**Finding a crystal with a chosen Debye temperature among crystals of space group Pmmm**

Among 12 crystals of space group Pmmm, we look for one with a Debye temperature of 438.0 K within 9.0 K, calculating the Debye temperature with PET-OMat-S in UPET for one candidate at a time.

For each candidate, the mean nearest-neighbour distance is already known from earlier calculations:

| candidate | mean nearest-neighbour distance (Å) |
|---|---|
| W2SiGe | 2.5871 |
| Cs2SnPbI3Cl3 | 3.1702 |
| CoNiCuPt | 2.5928 |
| FeCoNi2Pt4 | 2.6375 |
| MnFe2Co3Ni2 | 2.4795 |
| Ti2AlCu | 2.6152 |
| MnFe2Co2Ni7 | 2.4688 |
| TiTaAlCo | 2.6987 |
| TiAlCoNi | 2.5177 |
| CuAuPd4Sn2 | 2.8058 |
| TiAlCoMo | 2.5841 |
| TiTaPtRu | 2.7441 |

The choice follows a trend from earlier results for crystals of space group Pmmm: where the mean nearest-neighbour distance is larger, the Debye temperature is mostly lower.

For the first candidate, Cs2SnPbI3Cl3, the calculation yields 128.8 K.

We continue with CoNiCuPt, whose mean nearest-neighbour distance is smaller at 2.5928 Å, because the last result is too low. This yields 348.1 K.

Since the result is too low, the next candidate has a smaller mean nearest-neighbour distance. We choose MnFe2Co2Ni7 (2.4688 Å) and obtain 477.7 K.

Drawing a straight line through the two latest results, we expect the target at a mean nearest-neighbour distance of about 2.5068 Å. We take TiAlCoNi, at 2.5177 Å the closest left, and obtain 435.9 K.

This crystal meets the target of 438.0 K, and the search stops.